## Selecting a crystal by minimum direct gap from a set of crystals of three elements

Which of 11 crystals of three elements has a minimum direct gap of 6.40 eV, to within 0.20 eV? We calculate the minimum direct gap for one candidate at a time, using HSE06 in VASP. Before these calculations, the structures were relaxed with r2SCAN, a different method. The mean atomic mass is already known for every candidate and is listed in the table below.

```
candidate  structure  mean atomic mass (u)
Pb2SeS        P4/nmm                131.36
LiAlO2      P4_12_12                 16.48
GaInO3          C2/m                 46.51
MgGeN2          R-3m                 31.24
SrHfO3           R-3                 62.82
Zn5Te4S          R3m                 86.94
TaIrO4        Pmn2_1                 72.86
GaIn3Sb4        Pmm2                112.65
GeBi2Te4       I-4m2                143.00
Zr2HfS6        P-3m1                 61.48
NbInO4         I-4m2                 45.29
```

For crystals of three elements, earlier results indicate that mean atomic mass and minimum direct gap mostly run against each other. A higher mean atomic mass tends to mean a smaller value of minimum direct gap, and we let this steer the search.

The search opens with Zr2HfS6, whose minimum direct gap is 1.03 eV.

We are below the target and therefore move to a lower mean atomic mass. For LiAlO2, at 16.48 u, we find 6.56 eV.

The result meets the condition, so this is the crystal sought, found after two runs.